At which biaxial strain in the (0001) plane does the mean nearest-neighbour distance of Y3TiO6 (P-62m) reach 2.0666 Å, within 0.0010 Å? This is determined by calculations with MACE-MPA-0 in MACE 0.3.16. Calculations can be carried out at -1, 0, +1 and +2 % and at no other settings.

The search begins at 0 %, which gives 2.0595 Å.

The value so far is too low. Since stretching a crystal usually moves its atoms apart, the next setting was taken on the side this indicates: +1 %, which gave 2.0659 Å.

This meets the target of 2.0666 Å within the tolerance. No further runs were made.